# Screening crystals of space group Pm-3m for a chosen density

Among 11 crystals of space group Pm-3m, I looked for one with a density of 2.6 g/cm³ (within 0.3 g/cm³), calculating the candidates one after another with r2SCAN in the unnamed plane-wave code. The mean atomic mass is already known for every candidate and is listed below.

| candidate | mean atomic mass (u) |
|---|---|
| Sc3ReBi | 106.01 |
| Sr3SbN | 79.73 |
| Ru | 101.07 |
| Ge | 72.63 |
| Ag | 107.87 |
| Y | 88.91 |
| B | 10.81 |
| W | 183.84 |
| CaB6 | 14.99 |
| CaSn3Se4 | 89.01 |
| BaMg3S4 | 42.31 |

In earlier results for crystals of space group Pm-3m, those with a higher mean atomic mass have mostly had a higher density as well, and this guides the choice here.

For the first candidate, Sc3ReBi, the calculated density is 6.2 g/cm³. The result is too high, so a crystal whose mean atomic mass is lower comes next. That is Ge (72.63 u), which gives 6.3 g/cm³. This is a step away from the target for Ge, which the rule of thumb did not predict, so the mean atomic mass is not the whole story. The search continues with the remaining candidates. As the result lies above the target, the search continues with BaMg3S4, where the mean atomic mass is lower at 42.31 u, and obtains 3.1 g/cm³. Being too high, this calls for a candidate with a mean atomic mass that is lower. CaB6, at 14.99 u, gives 2.5 g/cm³. So CaB6 is the answer, giving 2.5 g/cm³, and the search needed four runs.